# Candidate selection for a required bulk modulus among crystals that contain zinc

This memo sets out a search among 11 crystals that contain zinc for a bulk modulus of 166 GPa within 4 GPa, calculating one candidate at a time with SevenNet-l3i5 in SevenNet 0.13.0. The table below lists the formation energy of every candidate, as obtained in earlier calculations.

\begin{tabular}{lr}
\hline
candidate & formation energy (eV/atom) \\
\hline
Mn3Zn2Au (P-3m1) & 0.0220 \\
Zn5Te4Se (I-4m2) & -0.5225 \\
BaSrZnP2 (Cmc2\_1) & -0.9557 \\
ZnSi2O5 (Cmcm) & -2.1969 \\
Zn5TeSe3S (Imm2) & -0.6687 \\
Mg3ZnSe4 (Pm-3m) & -1.0126 \\
ZnCd3O4 (P-43m) & -1.0971 \\
Zn2CdHg3Se6 (P3m1) & -0.4143 \\
ZnCd5Te3Se3 (Cm) & -0.5346 \\
MgZn5Cd2O8 (Pm) & -1.4519 \\
ZnCdSnO4 (Pmma) & -1.4150 \\
\hline
\end{tabular}

Earlier results for crystals that contain zinc show that those with a higher formation energy mostly have a lower bulk modulus. This guides the choice of candidates. The first candidate is Mg3ZnSe4, with a bulk modulus of 67 GPa. The value falls short of the target. We therefore moved to ZnSi2O5, whose formation energy is lower at -2.1969 eV/atom, and obtained 168 GPa. That identifies the crystal sought. The search is complete after two runs.